Which of 11 point defects in crystals that contain germanium had a defect formation energy of 7.777 eV, within 0.500 eV? To find out, we calculated the defect formation energy of one candidate at a time, using PBE in VASP.

We began by looking up the outward shift of the neighbours of each candidate, which earlier calculations had already provided. These values are collected here.

```
candidate	crystal structure	defect	mean outward shift of neighbours (Å)
Mg4SiGeO8	Ima2	Mg vacancy (site 3 of 4), cell of 27 atoms	0.15
Si2GeO6	C2	Ge vacancy, cell of 35 atoms	-0.02
Si3GeO8	P2/m	Si vacancy (site 2 of 2), cell of 47 atoms	0.14
TiGeO4	P-42_1m	O vacancy (next to 2 Ge and 1 Ti), cell of 23 atoms	0.00
GeSb2Te2Se2	–	Ge-on-Sb antisite (next to 6 Te), sheet, cell of 28 atoms	-0.06
Co4Si3Ge	R3	Si-on-Ge antisite, cell of 32 atoms	-0.03
Ge2SiN4	Imma	Ge-on-Si antisite, cell of 28 atoms	0.07
W3MoSi7Ge	Amm2	Si vacancy (next to 1 Mo, 5 Si and 4 W), cell of 23 atoms	-0.03
CaGa2GeTe	P6_3mc	Ga-on-Te antisite, cell of 30 atoms	-0.36
Si3Ge3N8	R3	N vacancy (next to 1 Ge and 2 Si), cell of 27 atoms	-0.04
GeSnO4	Pnc2	O vacancy (next to 1 Ge and 2 Sn), cell of 23 atoms	-0.06
```

Our choice was guided by earlier results for point defects in crystals that contain germanium. In those, a larger outward shift of the neighbours had mostly come with a higher defect formation energy.

We began with the Si vacancy in Si3GeO8 and obtained a defect formation energy of 13.532 eV. The result was above the target. We therefore picked the Si-on-Ge antisite in Co4Si3Ge, with a smaller outward shift of the neighbours of −0.03 Å, and got −0.945 eV. From a linear estimate through the last two points, the target lay near an outward shift of the neighbours of 0.07 Å. The nearest candidate left was the Ge-on-Si antisite in Ge2SiN4, with 0.07 Å. Its result was 2.529 eV. This search did not find a crystal, and it is worth seeing why it stopped. The results so far, read through the search rule, placed the wanted outward shift of the neighbours between 0.07 Å and 0.14 Å, and no untried candidate lay in that range. The closest one was the Ge-on-Si antisite in Ge2SiN4, with 2.529 eV. In total the search took three runs.